**Search over pressure for a target mean nearest-neighbour distance of ScZnAlC2 (P-4m2)**

The question addressed is at which pressure the mean nearest-neighbour distance of ScZnAlC2 (P-4m2) reaches 2.23 Å, within 0.01 Å. This is answered by MACE-MPA-0 calculations in MACE 0.3.16. For this question, results can be obtained at 0, 4, 8 and 12 GPa only.

A first run was made at 12 GPa, giving 2.16 Å. It is known that pressure usually brings the atoms closer together. As the current value is too low, 4 GPa is chosen for the next run, and a value of 2.20 Å is obtained. A straight line through the last two runs reaches the target at about -2.0 GPa. The nearest available setting, 0 GPa, was run next and gave 2.23 Å. The value is accepted, since it falls within the tolerance of the target. The search ends after three runs.